Which of 13 crystals that contain magnesium has a density of 4.130 g/cm³, within 0.200 g/cm³? The density is calculated with rSCAN in GPAW, one candidate at a time.

Below, the known mean atomic mass is given for each candidate.

| candidate | structure | mean atomic mass (u) |
|---|---|---|
| MgTe | wurtzite | 76.0 |
| Mg2AuGe | F-43m | 79.6 |
| YMg | CsCl type | 56.6 |
| MgSnPbS3 | P3m1 | 74.4 |
| Mg3P2 | Pn-3m | 27.0 |
| Mg2Pt | antifluorite | 81.2 |
| RbMgF3 | cubic perovskite | 33.4 |
| MgSnPbTe3 | P3m1 | 122.2 |
| MgHgTeSe | R3m | 107.9 |
| Mg2AgGe | F-43m | 57.3 |
| LiMg2Ge | F-43m | 32.0 |
| LaMg | CsCl type | 81.6 |
| MgS | rock salt | 28.2 |

Earlier results for crystals that contain magnesium show that those with a higher mean atomic mass mostly have a higher density, and this guides the choice.

MgTe is the first candidate. Its density is 3.728 g/cm³. Too low. Next comes LaMg, whose mean atomic mass is higher at 81.6 u, and it gives 4.293 g/cm³. This is within the tolerance of the target, so this crystal is the one sought.